# Searching among crystals of space group R-3 that contain oxygen for a crystal with a given longitudinal speed of sound

The task is to pick from 8 crystals of space group R-3 that contain oxygen one whose longitudinal speed of sound is 5.7 km/s, to within 0.1 km/s. I run SevenNet-0 calculations in SevenNet 0.13.0 for one candidate after another. I use the known mean atomic mass of the candidates, given in the following table.

| candidate | mean atomic mass (u) |
|---|---|
| La2HfPbO6 | 76 |
| TaPb2BiO6 | 90 |
| La2TiPbO6 | 63 |
| La2ZrPbO6 | 67 |
| La2AlBiO6 | 61 |
| MgHfO3 | 50 |
| ScAl3O6 | 22 |
| MnNiO3 | 32 |

In earlier results for crystals of space group R-3 that contain oxygen, the longitudinal speed of sound is mostly lower when the mean atomic mass is higher. This tells me which candidate to try.

I begin with La2TiPbO6 and get a longitudinal speed of sound of 4.6 km/s.

To bring the value up I need a lower mean atomic mass, so I calculate MgHfO3 (50 u) and find 5.8 km/s.

With this I have found the crystal for the target of 5.7 km/s after two runs.